**Biaxial strain in the (001) plane as a route to a target effective electron mass in WSnO5 (Pmn2_1)**

To find the biaxial strain in the (001) plane that brings the effective electron mass of WSnO5 (Pmn2_1) to 0.617 mₑ within 0.020 mₑ, runs with PBE in VASP are made at several settings. Runs could be performed at -3, -2, -1 and 0 % and at no other settings.

To begin with, a run at 0 % gives 0.739 mₑ. With the first run placed at the extreme end of the range and its result too high, the search could only move in one direction. -2 % was therefore tried next, giving 0.530 mₑ.

The last two runs, joined by a straight line, point to about -1.2 %. The closest available setting, -1 %, gives 0.618 mₑ. The result falls within the tolerance, which concluded the search.